Looking through crystals that contain titanium for the right minimum direct gap

The search ran over 10 crystals that contain titanium, looking for a minimum direct gap of 2.62 eV within 0.06 eV. Candidates were calculated one after another with PBE in GPAW. The table below gave the mean nearest-neighbour distance for every candidate, taken from earlier calculations.

| candidate | mean nearest-neighbour distance (Å) |
|---|---|
| Zr2HfTiS8 (P-42m) | 2.464 |
| TiGeO3 (P4mm) | 1.917 |
| Ti2SnPb3O9 (P-3m1) | 2.111 |
| BaSrTi2O6 (I4mm) | 2.083 |
| HfTiO4 (I-4m2) | 2.000 |
| TiGe2SnO6 (Amm2) | 1.921 |
| BaSrTi2O6 (Pm) | 2.063 |
| MgTi2ZnO6 (R3) | 1.917 |
| TiSi2O6 (C2) | 1.661 |
| ZrTiPb2O6 (Fm-3m) | 2.169 |

Among crystals that contain titanium, earlier results showed a larger mean nearest-neighbour distance mostly going with a smaller minimum direct gap, and that guided which candidate we picked.

1. The first candidate was ZrTiPb2O6, and its minimum direct gap came out as 2.48 eV.
2. It was too low, so we went for a crystal with a smaller mean nearest-neighbour distance. That was Ti2SnPb3O9, at 2.111 Å, and it came out at 2.55 eV.
3. From the last two results, a straight line gave about 2.053 Å as the mean nearest-neighbour distance to aim for. Among the remaining crystals BaSrTi2O6 (Pm) was closest, at 2.063 Å, and it gave 2.60 eV.

We stopped at BaSrTi2O6 (Pm), with 2.60 eV, close enough to 2.62 eV and reached after three runs.